Our goal here is a maximum zone-centre phonon frequency without LO shift of 298 cm⁻¹ for ZrZn2 (cubic Laves), within 1 cm⁻¹. We vary the pressure and calculate each setting with PBEsol in Quantum ESPRESSO 7.5. The runs are limited to 0, 2.5, 5 and 7.5 GPa, and nothing in between.

At 0 GPa, our first calculation gives 279 cm⁻¹. Starting at an end of the range, we get a value that is too low. That leaves one direction to search in. 2.5 GPa comes next and gives 290 cm⁻¹. Fitting a straight line to the last two results, we land at roughly 4.3 GPa. The closest setting is 5 GPa, and there we get 298 cm⁻¹. That is within the tolerance, so we stop here after three runs.